At what pressure is the mean nearest-neighbour distance of Ba2CuAuAs2 (P-6m2) equal to 2.8145 Å, within 0.0050 Å? We answer with r2SCAN runs in VASP. We may compute the crystal at 0, 2, 4, 6 and 8 GPa and at no other setting.

At 0 GPa, the first run gives 2.8678 Å. The value is too high. We know that pressure usually brings the atoms closer together, so 2 GPa is the setting to try, and it yields 2.8391 Å. A linear estimate gives about 3.7 GPa. The nearest setting that can be run is 4 GPa. It gives 2.8146 Å. This lies within the tolerance, so the search ends after three runs.